On locating a prescribed electron affinity among films that contain arsenic

One of 13 films that contain arsenic with an electron affinity of 4.54 eV, within a tolerance of 0.05 eV, is sought. The candidates are calculated in turn with HSE06@PBE, using GPAW. The geometries had been obtained in advance by relaxation with r2SCAN. Values of the band gap are available from earlier calculations for all candidates and are summarised in the following table.

<table>
<tr><th>candidate</th><th>crystal structure</th><th>film</th><th>band gap (eV)</th></tr>
<tr><td>AlGa2As3(11-20)</td><td>P3m1</td><td>6.0 Å</td><td>0.938</td></tr>
<tr><td>In3AsP2(11-20)</td><td>P3m1</td><td>8.4 Å</td><td>1.701</td></tr>
<tr><td>AlGaInAs3(11-20)</td><td>P3m1</td><td>4.1 Å</td><td>2.406</td></tr>
<tr><td>AlGa3As3P(010)</td><td>Cm</td><td>6.0 Å</td><td>0.936</td></tr>
<tr><td>AlInAsP(11-20)</td><td>P3m1</td><td>4.1 Å</td><td>2.733</td></tr>
<tr><td>Al3AsPN(010)</td><td>Imm2</td><td>7.4 Å</td><td>1.520</td></tr>
<tr><td>GaAs(10-10)</td><td>wurtzite</td><td>6.9 Å</td><td>1.767</td></tr>
<tr><td>LiMgAs(110)</td><td>half-Heusler</td><td>8.8 Å</td><td>2.164</td></tr>
<tr><td>Ga6SbAs5(10-10)</td><td>P31m</td><td>12.1 Å</td><td>1.585</td></tr>
<tr><td>AlGaAsP(010)</td><td>Cm</td><td>11.8 Å</td><td>1.756</td></tr>
<tr><td>AlIn2Sb2As(010)</td><td>Imm2</td><td>13.2 Å</td><td>0.956</td></tr>
<tr><td>Ga3InAs2P2(010)</td><td>Cm</td><td>8.0 Å</td><td>1.793</td></tr>
<tr><td>Al4AsP3(010)</td><td>Cm</td><td>3.9 Å</td><td>3.023</td></tr>
</table>

In earlier results for films that contain arsenic, the electron affinity mostly falls as the band gap rises, a larger band gap going with a smaller electron affinity. This trend guides the selection. The search begins with Al3AsPN(010), and its electron affinity is found to be 3.69 eV. To raise the result, a crystal with a smaller band gap is required, and AlGa3As3P(010), with 0.936 eV, is selected. It gives 4.67 eV. A straight line through the last two points meets the target at a band gap of about 1.013 eV. The candidate nearest to this among those left is AlIn2Sb2As(010) (0.956 eV), which gives 3.86 eV. This result is too low, so a crystal with a smaller band gap is taken next: AlGa2As3(11-20), with a band gap of 0.938 eV. It gives 4.61 eV. The search closes without a crystal being identified. From the values computed so far and from the guiding rule, a band gap between 0.938 eV and 0.956 eV is indicated for the sought crystal. No candidate that remains untried lies within this range. The nearest value, 4.61 eV, was found for AlGa2As3(11-20).